# Screening crystals that contain scandium by Young's modulus

Of 11 crystals that contain scandium, I want the one whose Young's modulus is 275.7 GPa, within 8.0 GPa. Calculations with MACE-MPA-0 in MACE 0.3.16 are done for one candidate at a time. Below, the candidates are listed with their volume per atom, taken from earlier calculations.

| candidate | structure | volume per atom (Å³) |
|---|---|---|
| Sc4AlGaAs6 | P3m1 | 27.32 |
| ScNbGa2 | Pmmm | 17.32 |
| ScVIr6B | F-43m | 14.01 |
| Sc7Ga5Ge6O30 | P1 | 12.43 |
| ScTiSO6 | P312 | 10.26 |
| Sc2Al4GaInO12 | P-1 | 10.70 |
| ScAlGa2N4 | Cmmm | 9.92 |
| LiScO2 | P-6m2 | 11.77 |
| ScInC3N6 | R3c | 14.22 |
| ScGaBi2O6 | R-3 | 13.39 |
| KScNb2O6 | Amm2 | 13.49 |

The choice is guided by earlier results for crystals that contain scandium. In these, crystals with a larger volume per atom mostly have a lower Young's modulus.

I start with LiScO2, which gives 115.0 GPa. Below target. The next choice is ScTiSO6, with a smaller volume per atom of 10.26 Å³, giving 225.6 GPa. The result is below the target. I turn to a crystal with a smaller volume per atom, ScAlGa2N4 (9.92 Å³), which gives 273.3 GPa. That matches the target of 275.7 GPa, and the search stops after three runs.